**Search of crystals that contain tin for a target longitudinal speed of sound**

Which of 12 crystals that contain tin has a longitudinal speed of sound of 7.276 km/s within 0.200 km/s? Candidates are calculated one at a time with PBE in VASP 6.6.1.

The mean atomic mass of each candidate is already known and is listed below.

| candidate | mean atomic mass (u) |
|---|---|
| SnO2 (P3_221) | 50.24 |
| SnSiO4 (Pnc2) | 35.13 |
| Si6GeSn (R3m) | 44.98 |
| Si7Sn (P-4m2) | 39.41 |
| CaSc2SnO6 (R-3) | 34.47 |
| Si6GeSn (P-42m) | 44.98 |
| PtSn2 (fluorite) | 144.17 |
| HfSiGeSnO8 (P2) | 43.83 |
| Si5SnC6 (P3m1) | 27.60 |
| CdSnSeS (P4/mmm) | 85.54 |
| SiGe2SnO8 (Pmmm) | 35.00 |
| BaSrTiSnO6 (Pmm2) | 48.75 |

For crystals that contain tin, earlier results show that those with a higher mean atomic mass mostly have a lower longitudinal speed of sound. The next candidate is chosen on this basis. First run: SnO2, giving 2.317 km/s. To raise the value, a crystal with a lower mean atomic mass is taken: Si5SnC6, at 27.60 u. Its result is 9.964 km/s. From a straight line through the two latest results, the target corresponds to a mean atomic mass of about 35.56 u. The next candidate is SnSiO4, at 35.13 u, with a result of 5.338 km/s. By a linear estimate from the last two results, the target lies at a mean atomic mass near 31.98 u. CaSc2SnO6, at 34.47 u, is the closest remaining candidate and gives 7.105 km/s. This crystal satisfies the requirement, so no further candidates are checked. Total: four runs.